Our goal here is a minimum direct gap of 0.805 eV for W3MoO12 (P4), within 0.020 eV. We vary the biaxial strain in the (001) plane and calculate each setting with PBE in CP2K 2026.2. The runs are limited to -3, -2, -1 and 0 %, and nothing in between.

Our first try is at −3 %, and it comes out at 0.970 eV. Starting at an end of the range, we get a value that is too high. That leaves one direction to search in. −1 % comes next and gives 0.808 eV. That falls inside the tolerance around the target, and we are done after two runs.